Target: a lattice parameter c of 6.515 Å for W2MoSi6 (C222), with a tolerance of 0.005 Å. The setting to vary is the pressure, and the calculations use MACE-MPA-0 in MACE 0.3.16. Only the settings 0, 4, 8, 12 and 16 GPa are available, so the search is limited to these values.

First setting: 16 GPa. Result: 6.441 Å. The current value is too low. From physics, pressure usually shortens the lattice parameters. That points us to 12 GPa, and the run gives 6.464 Å. A straight line through the last two runs reaches the target at about 3.1 GPa. The nearest available setting is 4 GPa, which gives 6.514 Å. This meets the target of 6.515 Å within the tolerance. The search is complete.